# Finding a crystal with a chosen formation energy among crystals of space group P-42_1m

In this example we had 9 crystals of space group P-42_1m and wanted to find one with a formation energy of −1.0694 eV/atom, within 0.0900 eV/atom. We calculated the formation energy with PBEsol in Quantum ESPRESSO 7.5, one candidate at a time. The following table shows the volume per atom for each candidate, taken from earlier calculations.

```
candidate   volume per atom (Å³)
NaSi5                       17.8
MgTa2O6                     11.5
GeSnSe4                     25.2
NaSn5                       28.9
NaPb5                       32.4
WO3                         14.0
NaGe5                       20.4
La2Si3N4O3                  12.8
RuPbO4                      12.3
```

From earlier results we knew that, for crystals of space group P-42_1m, the formation energy mostly rose with the volume per atom. So when we needed a higher formation energy, we looked at candidates with a larger volume per atom. We began with MgTa2O6 and obtained a formation energy of −2.9177 eV/atom. The last value was too low, so we looked for a larger volume per atom. With 20.4 Å³, NaGe5 fit, and it gave 0.0079 eV/atom. A straight line through the last two results gave about 17.1 Å³ for the volume per atom we needed. The closest candidate still available was NaSi5, at 17.8 Å³, and it gave 0.1123 eV/atom. The calculation for NaSi5 moved away from the target. This went against the rule of thumb, so the volume per atom did not tell the whole story. The search continued. We were above the target. Following the rule of thumb, we tried RuPbO4, whose volume per atom of 12.3 Å³ is smaller. The result was −1.0079 eV/atom. This crystal met the target of −1.0694 eV/atom within the tolerance, so we stopped.